Screening crystals that contain silicon by minimum direct gap

Which of 9 crystals that contain silicon has a minimum direct gap of 5.326 eV, within 0.200 eV? The minimum direct gap is calculated with rSCAN in VASP 6.6.1, one candidate at a time. The table lists the mean nearest-neighbour distance for each candidate, taken from earlier calculations.

\begin{tabular}{lr}
\hline
candidate & mean nearest-neighbour distance (Å) \\
\hline
SiCO4 (P2\_1) & 1.410 \\
ZnSiN2 (P3m1) & 1.774 \\
Si7Ge (Pmm2) & 2.357 \\
TiSiO4 (I-4) & 1.647 \\
Si3N4 (I-43d) & 1.741 \\
ZrSiO4 (I4\_1/amd) & 1.707 \\
Si3Sn (Fmm2) & 2.417 \\
Si3Ge (P3m1) & 2.369 \\
SiGe7 (Cm) & 2.433 \\
\hline
\end{tabular}

Within crystals that contain silicon, earlier results indicate that the minimum direct gap is mostly smaller where the mean nearest-neighbour distance is larger. This guides which candidate comes next.

First calculated is Si7Ge: 0.879 eV. Too low, so the search moves to a smaller mean nearest-neighbour distance and takes ZrSiO4 (1.707 Å), which yields 5.456 eV. With this result, the crystal sought is found after two runs.